### Setting the maximum zone-centre phonon frequency without LO shift of GaBP2 (P3m1) by means of biaxial strain in the (0001) plane

Runs with PBEsol in VASP 6.6.1 are used to find the biaxial strain in the (0001) plane at which GaBP2 (P3m1) reaches a maximum zone-centre phonon frequency without LO shift of 712.6 cm⁻¹. A deviation of up to 0.5 cm⁻¹ is accepted. Calculations are available only at -1.6, -0.8, 0, +0.8 and +1.6 %.

The starting point is 0 %. There the value is 706.8 cm⁻¹. The value so far is below the target. The direction of change is not yet known. A second run at +0.8 % gives 704.3 cm⁻¹. A straight line through the last two runs reaches the target at about −1.86 %. The nearest available setting is −1.6 %. It gives 712.5 cm⁻¹. This value is close enough to the target. The search is complete.